The goal is a transverse strain of -0.87 % for Hf2TiSiO8 (I-4m2), within 0.09 %. We look for the strain along [110] under uniaxial stress that gives it. The runs use PET-OMat-S in UPET 0.3.1. The catch is that runs exist for -2.4, -1.2, +1.2 and +2.4 % and for nothing in between.

The first run is at +1.2 %. It gives -0.44 %. Right now we are too high. From physics, a crystal that is stretched in one direction usually shrinks across it. So the next run should use +2.4 %. That run gives -0.87 %. That result falls inside the tolerance. The search ends here, with two runs in total.